### Identification of a crystal with a specified elastic constant C12 among crystals of space group Pm-3m that contain phosphorus

One of 10 crystals of space group Pm-3m that contain phosphorus with an elastic constant C12 of 101.78 GPa, within a tolerance of 1.00 GPa, is sought. The candidates are calculated in turn with PET-MAD-S 1.6, using UPET. Earlier calculations provide the mean nearest-neighbour distance for every candidate. These values are collected in the following table.

```
candidate  mean nearest-neighbour distance (Å)
Lu4Sb3P                                  2.956
Y3ScP4                                   2.804
Ca3PI3                                   3.088
La4SbP3                                  3.084
V4P                                      2.318
Lu4PN3                                   2.481
Y3InP4                                   2.833
Y4PS3                                    2.781
Y4PSe3                                   2.869
Lu4As3P                                  2.814
```

For crystals of space group Pm-3m that contain phosphorus, a larger mean nearest-neighbour distance has mostly been found to go with a lower elastic constant C12 in earlier results, and the choice of the next candidate is guided accordingly. A value of 28.47 GPa results for Lu4As3P, the first candidate. To raise the result, a crystal with a smaller mean nearest-neighbour distance is required, and V4P, with 2.318 Å, is selected. It gives 101.29 GPa. Since this value lies within the tolerance, the crystal is identified as the one that was sought, two runs having been made in all.